Here the search runs over 8 single layers. The aim is a net spin moment per atom of 0.563 μB, within 0.030 μB, and each candidate is calculated separately with r2SCAN in the unnamed plane-wave code. The structures used here are not relaxed with the present method but had been relaxed earlier with PBEsol. Previous calculations provide the density of states near the Fermi level for all candidates. They are shown in the table that follows.

```
candidate  DOS within 0.2 eV of the Fermi level (states/eV per atom)
NiCuO4                                                          0.33
ZrVTeSe3                                                        0.40
CoPd5Br2                                                        0.81
VPd5Br2                                                         0.59
NiPd5Br2                                                        1.20
Mn2SbPSe6                                                       0.23
CrNiS2Br2                                                       0.31
MnCrS2Br2                                                       0.29
```

For single layers, previous results indicate that the density of states near the Fermi level and the net spin moment per atom tend to move in opposite directions, those with a higher density of states near the Fermi level mostly having a smaller net spin moment per atom. We use this to pick candidates. Starting with MnCrS2Br2, we find a net spin moment per atom of 1.167 μB. The result lies above the target. We therefore turn to a crystal with a higher density of states near the Fermi level, namely CoPd5Br2 (0.81 states/eV per atom), and obtain 0.545 μB. With this, the crystal that matches the target of 0.563 μB has been found.